We calculate the band gap of 13 crystals that contain hafnium one after the other with PBEsol in VASP, until a value lies within 0.200 eV of 2.595 eV.

Earlier calculations already provide the formation energy for each candidate. These values are:

```
candidate	formation energy (eV/atom)
SrMgHfTiO6 (Pmmm)	-3.008
Hf2GePbO6 (P4/mmm)	-2.438
HfSnO4 (Cm)	-2.615
KLaHfTiO6 (Pm)	-3.287
Hf3TiAl2C2 (P-3m1)	-0.733
KLaHfTiO6 (Pmm2)	-3.286
HfTi2SiS8 (Pmmm)	-1.062
SrHfRu2O6 (Fm-3m)	-1.455
Lu2HfSiO7 (Cm)	-3.405
BaMgZrHfO6 (Pmmm)	-3.045
ZrHfO4 (P-42_1m)	-3.562
SrHfCuO4 (I4mm)	-2.481
HfCoPdSi2 (Cmme)	-0.781
```

The search draws on a trend seen earlier for crystals that contain hafnium: a higher formation energy mostly comes with a smaller band gap.

1. For Lu2HfSiO7, the first candidate, the band gap comes out at 4.332 eV.
2. To bring the value down, Hf2GePbO6 is chosen for its higher formation energy of -2.438 eV/atom. It yields 1.858 eV.
3. From a straight line through the last two points, the target lies at a formation energy of about -2.726 eV/atom, so HfSnO4, the nearest remaining candidate at -2.615 eV/atom, is next and gives 2.599 eV.

This crystal meets the target of 2.595 eV, and the search stops here.